# Matching a wanted ionisation energy among films with (11-20) faces

Which of 8 films with (11-20) faces has an ionisation energy of 4.801 eV, within 0.050 eV? To answer this, the candidates are calculated one at a time with HSE06@PBE in GPAW. All structures had first been relaxed with r2SCAN.

For each candidate, the band gap is already known from earlier calculations. The following table gives these values.

```
candidate        crystal structure              film  band gap (eV)
Zn3Te2Se(11-20)               P3m1             4.3 Å          3.263
Cs4CdAsP(11-20)                R3m             9.3 Å          0.867
Zn2TeS(11-20)                  R3m             6.1 Å          2.689
KAsF6(11-20)                   R-3             7.4 Å          8.123
SiGe(11-20)               wurtzite  11.9 Å, H-capped          1.767
Li2S(11-20)               P6_3/mmc             5.8 Å          3.948
SiSn(11-20)               wurtzite   4.2 Å, H-capped          3.337
SiGe3(11-20)                   R3m   6.0 Å, H-capped          2.111
```

Among films with (11-20) faces, the band gap and the ionisation energy mostly rise together. So a larger band gap points to a higher ionisation energy. This guides the next choice.

The first candidate is SiGe3(11-20). Its ionisation energy comes out as 4.974 eV.

This is too high. So the next candidate should have a smaller band gap. It is SiGe(11-20), with a band gap of 1.767 eV. It gives 4.788 eV.

This is the crystal that was looked for. The search ends here.